**LiNbO2 (P6_3/mmc): solving for the pressure at a wanted effective electron mass**

Question: at what pressure does the effective electron mass of LiNbO2 (P6_3/mmc) reach 1.67 mₑ, within 0.01 mₑ? I answered this with optB86b-vdW calculations in VASP. Before these calculations, all crystal structures were relaxed with PBEsol. The setting can only take the values 0, 4, 8 and 16 GPa.

First run, at 16 GPa: 1.51 mₑ. Too low at the extreme setting means the remaining settings are all on one side. The next run uses 4 GPa and returns 1.63 mₑ. The last two runs, joined by a straight line, reach the target at roughly 0.0 GPa. At 0 GPa, the nearest possible setting, the result is 1.67 mₑ. The target was 1.67 mₑ, and this result is within the tolerance, which ends the search.